Search of sulfur vacancies by defect formation energy

We look for a crystal with a defect formation energy of 1.96 eV, allowing 0.10 eV. There are 10 candidates, all sulfur vacancies. The calculations use PET-MAD-S 1.6+D3(BJ) in UPET, one candidate at a time.

The maximum shift of a host atom of every candidate is known from earlier calculations. Here they are.

| candidate | crystal structure | defect | max. shift of a host atom (Å) |
|---|---|---|---|
| GaCuSeS | I2_12_12_1 | S vacancy, cell of 31 atoms | 0.63 |
| HfSeS | P3m1 | S vacancy, +1% biaxial strain in the (0001) plane, cell of 26 atoms | 0.30 |
| ZnCd2HgS4 | P3m1 | S vacancy (next to 1 Cd and 3 Hg), cell of 31 atoms | 0.62 |
| W4SeS7 | Cm | S vacancy (site 5 of 7), cell of 23 atoms | 0.06 |
| W2SeS3 | P3m1 | S vacancy (site 3 of 3), cell of 23 atoms | 0.06 |
| GeS2 | I-42d | S vacancy, cell of 29 atoms | 0.53 |
| TiS3 | P2_1/m | S vacancy (site 3 of 3), −1% biaxial strain in the (001) plane, cell of 31 atoms | 0.93 |
| WMoS4 | R3m | S vacancy (site 3 of 4), cell of 23 atoms | 0.05 |
| Mo2TeSe2S | P3m1 | S vacancy, cell of 23 atoms | 0.05 |
| In2SeS | R3m | S vacancy, cell of 27 atoms | 0.35 |

Among sulfur vacancies, earlier results link maximum shift of a host atom and defect formation energy. A larger maximum shift of a host atom mostly means a lower defect formation energy. We pick candidates on that basis. We begin with the S vacancy in WMoS4 and get 3.73 eV. Too high. Next is the S vacancy in In2SeS, whose maximum shift of a host atom is larger (0.35 Å). The result is 2.97 eV. This is too high, so we need a larger maximum shift of a host atom. The S vacancy in GeS2 has 0.53 Å. Its result is 0.92 eV. Answer: none. After three runs, the wanted maximum shift of a host atom should fall between 0.35 Å and 0.53 Å. None of the remaining candidates has a maximum shift of a host atom in that interval. The nearest result was the S vacancy in In2SeS's, at 2.97 eV.